The question here is at which strain along [0001] under uniaxial stress the mean nearest-neighbour distance of SiSn2Pb (R3m) reaches 2.6893 Å, to within 0.0010 Å. We answer it with PBEsol calculations in VASP 6.6.1. The available settings are -2, -1, 0, +1 and +2 %. Any answer therefore has to be one of these values.

At 0 %, the starting point, the calculation yields 2.6773 Å. The result so far is too low. Since stretching a crystal usually moves its atoms apart, the next setting should lie on the side that corrects this, so we ran +1 %, which gave 2.6832 Å.

A linear estimate from the last two runs puts the target at roughly +2.0 %. The nearest setting available is +2 %, and the run there yields 2.6894 Å. That is close enough to the target of 2.6893 Å, and no further runs were needed. In total the search took three runs.